Screening chlorine vacancies for a target defect formation energy

The search covers 13 chlorine vacancies for a defect formation energy of 3.971 eV, within 0.100 eV. Each candidate is run separately with MACE-MPA-0 in MACE.

Earlier calculations give the maximum shift of a host atom of each candidate:

```
candidate    crystal structure                                                                                                     defect  max. shift of a host atom (Å)
La5Pb3Cl              P6_3/mcm                                                                               Cl vacancy, cell of 35 atoms                           0.05
YClO                    P4/nmm                                                                               Cl vacancy, cell of 23 atoms                           0.30
Cd2HgCl6                     –                                                         Cl vacancy (next to 3 Cd), sheet, cell of 26 atoms                           0.29
Li6MgCl8                 Fm-3m                                                                 Cl vacancy (5-fold site), cell of 29 atoms                           0.26
AlCl3                        –                                                                        Cl vacancy, sheet, cell of 31 atoms                           0.33
Cs2Rb2BrCl3               Pmm2  Cl vacancy (next to 2 Br, 4 Cl, 4 Cs and 4 Rb), +0.8% biaxial strain in the (100) plane, cell of 31 atoms                           0.22
Ca3PCl3                  Pm-3m                                                                               Cl vacancy, cell of 27 atoms                           0.12
BaCl2                     Pnma                                                                Cl vacancy (12-fold site), cell of 23 atoms                           0.20
Na4BrCl3                  Immm                       Cl vacancy (site 1 of 2), −0.75% biaxial strain in the (100) plane, cell of 31 atoms                           0.14
CsCl                 rock salt                                                                               Cl vacancy, cell of 31 atoms                           0.11
Mg2PCl                    P3m1                                                                               Cl vacancy, cell of 35 atoms                           0.10
Tl3Br2Cl                 P-6m2                                     Cl vacancy, −2.4% biaxial strain in the (0001) plane, cell of 23 atoms                           0.35
K3Mn2Cl7                I4/mmm                                                                 Cl vacancy (site 3 of 3), cell of 23 atoms                           0.28
```

Earlier results for chlorine vacancies show that a larger maximum shift of a host atom mostly goes with a lower defect formation energy, which guides the choice. The Cl vacancy in K3Mn2Cl7 comes first. Its defect formation energy is 2.415 eV. To go up, the next choice is the Cl vacancy in Na4BrCl3, whose maximum shift of a host atom of 0.14 Å is smaller. It gives 3.713 eV. From the last two results, a straight line points to a maximum shift of a host atom near 0.11 Å. The Cl vacancy in CsCl is nearest among those left, with 0.11 Å, and gives −0.156 eV. The Cl vacancy in CsCl breaks the rule of thumb and moves away from the target. Since maximum shift of a host atom is not all that counts, the search goes on. Since the result falls short of the target, the next candidate is chosen with a smaller maximum shift of a host atom. This is the Cl vacancy in La5Pb3Cl, with a maximum shift of a host atom of 0.05 Å, and its calculation yields 3.972 eV. This crystal is the one the search was looking for.